**Screening of crystals that contain copper for a target density**

The density of 12 crystals that contain copper is computed candidate by candidate at the r2SCAN level in the unnamed code until a value of 6.5 g/cm³ within 0.3 g/cm³ is obtained. Known values of the mean atomic mass are given for all candidates in the following table.

```
candidate              mean atomic mass (u)
CuI (P6_3/mmc)                         95.2
CuInS2 (chalcopyrite)                  60.6
CuRu (CsCl type)                       82.3
Cu5Au (P-62m)                          85.8
AlCu3 (Pmmn)                           54.4
ZnCu (Fd-3m)                           64.5
CuAu (R-3m)                           130.3
Al2Cu (P6/mmm)                         39.2
Al3Cu (P4mm)                           36.1
AlCu4 (P2_13)                          56.2
CuCrO2 (R-3m)                          36.9
Al3Cu2 (C2/m)                          41.6
```

The choice of candidates is guided by earlier results for crystals that contain copper, in which those with a higher mean atomic mass mostly show a higher density.

1. The search begins with CuAu, for which a density of 14.6 g/cm³ is calculated.
2. Since this result is too high, a crystal with a lower mean atomic mass is selected next: AlCu4, with 56.2 u, which gives 7.7 g/cm³.
3. From a straight line through the two most recent results, a mean atomic mass of about 43.3 u is expected to meet the target. Al3Cu2 (41.6 u) comes closest among those left and gives 4.8 g/cm³.
4. Taking a straight line through the preceding two results, a mean atomic mass near 50.2 u is predicted. Among the remaining crystals, AlCu3 (54.4 u) is nearest and yields 7.5 g/cm³.

The wanted crystal could not be located among the candidates examined. It is inferred from the results and the governing rule that its mean atomic mass lies between 41.6 u and 54.4 u, a range in which no untried candidate is found. Across the four runs performed, the closest value, 7.5 g/cm³, was computed for AlCu3.